Using PBEsol in VASP, we looked for the strain along [001] under uniaxial stress at which the minimum optical phonon frequency of Si2N2O (Cmc2_1) equals 160 cm⁻¹ to within 1 cm⁻¹. Because runs can only be done at -1, 0, +1 and +2 %, the question has to be settled at one of these settings.

At -1 %, the first calculation yields 184 cm⁻¹. Since the extreme setting we began with gave a value that was too high, the search could only proceed in one direction. Running 0 % next gave 176 cm⁻¹. A straight line through the last two runs reaches the target at about +2.0 %. The nearest available setting is +2 %, and it gives 160 cm⁻¹. That is close enough to the target of 160 cm⁻¹, and no further runs are needed.